**A search through crystals of space group I-4 for a wanted formation energy**

This part of the report searches 13 crystals of space group I-4 for one with a formation energy of -1.99 eV/atom, within 0.10 eV/atom, and the formation energy of each candidate is calculated in turn with SevenNet-0 in SevenNet 0.13.0. The table below gives the volume per atom for each candidate, taken from earlier calculations.

<table>
<tr><th>candidate</th><th>volume per atom (Å³)</th></tr>
<tr><td>SnSiO4</td><td>19.010</td></tr>
<tr><td>InCu2BTe4</td><td>26.441</td></tr>
<tr><td>ZnAl2Se4</td><td>24.979</td></tr>
<tr><td>SiO2</td><td>16.696</td></tr>
<tr><td>AlIn4As5</td><td>28.305</td></tr>
<tr><td>AlPO4</td><td>16.223</td></tr>
<tr><td>CuAgHgSnTe4</td><td>32.980</td></tr>
<tr><td>Mg2SiSnSb4</td><td>33.617</td></tr>
<tr><td>MgGa2Se4</td><td>26.206</td></tr>
<tr><td>BaCaTiSnO6</td><td>13.106</td></tr>
<tr><td>Mg2SiSnP4</td><td>23.397</td></tr>
<tr><td>Cd4SiGeO8</td><td>14.750</td></tr>
<tr><td>K2BaGeO4</td><td>20.984</td></tr>
</table>

The choice of candidates was guided by earlier results for crystals of space group I-4, which show that those with a larger volume per atom mostly have a higher formation energy as well.

Starting with ZnAl2Se4, the formation energy comes out as -0.85 eV/atom.

Since the result is too high, I chose a crystal with a smaller volume per atom next, namely SnSiO4 (19.010 Å³), and it gives -2.10 eV/atom.

A linear estimate from the last two results places the target near a volume per atom of 19.535 Å³. Among the candidates left, K2BaGeO4 is closest at 20.984 Å³, and its result is -2.00 eV/atom.

This value is sufficiently close to the target, so this crystal is the one the search was aiming for.